Finding a crystal with a target Young's modulus among crystals of space group Cm that contain oxygen

This search goes through 9 crystals of space group Cm that contain oxygen to find one whose Young's modulus is 67.7 GPa, within 4.0 GPa. Candidates are run one at a time with PBEsol in the unnamed plane-wave code. Earlier calculations give the mean nearest-neighbour distance of each candidate, listed in the table below.

```
candidate,mean nearest-neighbour distance (Å)
LuAl2GaO6,1.849
ScAl2InO6,1.920
NbIn2SbO8,1.959
Mg2ZrTi3O10,1.914
NbGa2SbO8,1.898
Ga3InO6,1.880
NbAl2SbO8,1.859
MgZn3Cd2O6,1.995
Gd3GaO6,2.067
```

To choose the next candidate, the workflow relies on earlier results for crystals of space group Cm that contain oxygen: in these, a larger mean nearest-neighbour distance mostly comes with a lower Young's modulus.

Our first calculation, for Mg2ZrTi3O10, gives a Young's modulus of 180.1 GPa.

Too high, so we choose a larger mean nearest-neighbour distance. The next candidate is Gd3GaO6 (2.067 Å), which gives 67.2 GPa.

Its result is within the tolerance, so the search stops here with this crystal as the answer.